Progress report: searching films that contain aluminium for a chosen band gap

We are looking for a crystal among 9 films that contain aluminium whose band gap is 0.99 eV, to within 0.06 eV. Each candidate is calculated with PBEsol in the unnamed code, one after the other.

Earlier calculations already give the mean nearest-neighbour distance for every candidate. These values are collected here.

| candidate | crystal structure | film | mean nearest-neighbour distance (Å) |
|---|---|---|---|
| Al2CoIr(110) | Heusler | 12.4 Å | 2.4809 |
| TaAl3(100) | I4/mmm | 7.7 Å | 2.6925 |
| ScAlN2(110) | P4/mmm | 17.2 Å | 2.0978 |
| Al4As3P(10-10) | – | 14 Å, P at the surface | 2.3960 |
| Ti2Al3Co3(11-20) | R3m | 4.1 Å | 2.4088 |
| V4Al2Fe5Cu(101) | – | 11 Å, Cu at the surface | 2.4095 |
| Al2GaInN4(100) | I-4 | 4.6 Å | 1.8073 |
| AlBiO3(11-20) | R3c | 10.7 Å | 1.9402 |
| AlB2PN2(100) | Imm2 | 5.1 Å | 1.5526 |

Among films that contain aluminium, a larger mean nearest-neighbour distance has mostly gone together with a smaller band gap in earlier results. That trend helps decide which candidate to try next.

The search begins with TaAl3(100), with a band gap of 0.00 eV. The target lies higher, so we went to a crystal with a smaller mean nearest-neighbour distance: ScAlN2(110), at 2.0978 Å, which gives 1.00 eV. With this value inside the tolerance, the search is complete and this crystal is the answer.